The question for this part of the work was at what strain along [010] under uniaxial stress the transverse strain of NiPd2RuSi4 (Pm) comes to −0.137 %, within 0.030 %. We answered it with r2SCAN calculations in VASP. The calculations could only be carried out at -1, -0.5, +0.5 and +1 %, so the answer has to be read from these settings.

Our starting point was −0.5 %, where the calculation gave 0.157 %. The value obtained so far was too high, and since a crystal that is stretched in one direction usually shrinks across it, the search moved to +0.5 %, which gave −0.156 %. This lies within the tolerance, so the search ended here after two runs.